Search for a target mean nearest-neighbour distance among crystals that contain osmium

For 9 crystals that contain osmium, the question is which one reaches a mean nearest-neighbour distance of 2.50 Å within 0.02 Å. One candidate after another is calculated with PBE, using GPAW. Each candidate's mean atomic mass, known beforehand, is given in the following table.

| candidate | structure | mean atomic mass (u) |
|---|---|---|
| V6OsGe | Pm-3 | 71.06 |
| OsSi | CsCl type | 109.16 |
| Zn4GaAuOs2 | R-3m | 113.58 |
| Zn4GaCdOs2 | R-3m | 103.01 |
| Cr3Os | Pm-3n | 86.55 |
| AlOs2W | Heusler | 147.82 |
| K2OsBrF5 | I4mm | 49.26 |
| Sr2OsGeO6 | Fm-3m | 53.41 |
| Nb3Os | Pm-3n | 117.24 |

For crystals that contain osmium, earlier results indicate that the mean nearest-neighbour distance is mostly larger where the mean atomic mass is higher. This trend guides the choice.

As a starting point, AlOs2W is calculated, giving a mean nearest-neighbour distance of 2.67 Å. Because the last result is too high, Nb3Os is chosen next for its lower mean atomic mass, 117.24 u. It yields 2.65 Å. A lower mean atomic mass is needed after this high result, and Cr3Os, at 86.55 u, is calculated next, giving 2.39 Å. From a straight line through the two latest points, a mean atomic mass of about 99.53 u is expected to meet the target. Next comes Zn4GaCdOs2, whose mean atomic mass of 103.01 u is the closest available, with a result of 2.65 Å. The search ended without a match. Based on the results gathered and the rule that guided the search, the wanted crystal was expected to have a mean atomic mass between 86.55 u and 103.01 u, yet none of the untried candidates fell within that range. The closest result was that of Cr3Os, at 2.39 Å.